## Finding the biaxial strain in the (0001) plane at which NaAuC2N2 (R-3) reaches a chosen density

For NaAuC2N2 (R-3), we look for the biaxial strain in the (0001) plane at which the density comes to 4.490 g/cm³, allowing a deviation of 0.007 g/cm³. Each run uses PBEsol in VASP. Calculations are available only at the following settings: -1, -0.5, 0, +0.5 and +1 %.

A first calculation at -1 % returns 4.503 g/cm³. Physics tells us that stretching a crystal usually lowers its density. With the current value too high, the search moves to -0.5 %, which gives 4.468 g/cm³. The settings -1 % and -0.5 % are neighbours, and the target of 4.490 g/cm³ lies between their results, yet neither result is close enough. The nearer one is -1 %, with 4.503 g/cm³. A straight line between the two results reaches the target at about -0.81 %.